Finding the pressure at which GaAlAs2 (P3m1) reaches a set minimum direct gap

I want the pressure that brings the minimum direct gap of GaAlAs2 (P3m1) to 0.726 eV, within 0.020 eV, and I find it through PBEsol calculations in PySCF 2.15.1. In this workflow I am limited to the settings 0, 2, 4 and 8 GPa.

My first run is at 0 GPa and gives 0.606 eV.

Run one was made at the extreme setting and fell short of the target. With the remaining settings all on one side, 2 GPa came next. Its result was 0.732 eV. That is within the tolerance, so the search stops here.